### Finding the thickness of a hydrogen-capped film with (001) faces that gives SiGe (C2/c) a wanted band gap

For SiGe (C2/c), we search for the thickness of a hydrogen-capped film with (001) faces that yields a band gap of 1.325 eV, allowing a deviation of 0.060 eV. Each trial is a calculation with PBEsol in GPAW. The settings available for the runs are limited to 5.6, 8.3, 11.1 and 13.9 Å.

At 5.6 Å, the initial run gives a value of 2.055 eV.

The first run already used a setting at one end of the available range, and its value came out too high. Only settings on one side of it are therefore left to try, so the search moves on to 11.1 Å, which gives 1.067 eV.

Since the runs at 5.6 Å and 11.1 Å bracket the target, we choose 8.3 Å, which lies between them, and obtain 1.351 eV.

This meets the target of 1.325 eV within the tolerance, and so the search is finished.